The goal here is to find the pressure at which Ta2NbVO10 (Amm2) has a lattice parameter b of 6.68 Å, within 0.02 Å. We answer this with PBE, using VASP. The runs can only be made at the following settings: 0, 5, 10, 15 and 20 GPa.

As a starting point, we take 0 GPa. The result is 7.11 Å.

We know that pressure usually shortens the lattice parameters. With the current value too high, this points to 10 GPa as the next setting, which gives 6.86 Å.

The last two runs define a straight line, which crosses the target at about 17.2 GPa. At 15 GPa, the nearest available setting, the result is 6.77 Å.

From the last two runs, a linear estimate gives about 20.0 GPa. The run at 20 GPa, the nearest setting available, yields 6.69 Å.

With this result close enough to 6.68 Å, the search ends after four runs.

All runs described so far are summarised below, in the order in which they were performed.

```
pressure (GPa)  b (Å)
0                7.11
10               6.86
15               6.77
20               6.69
```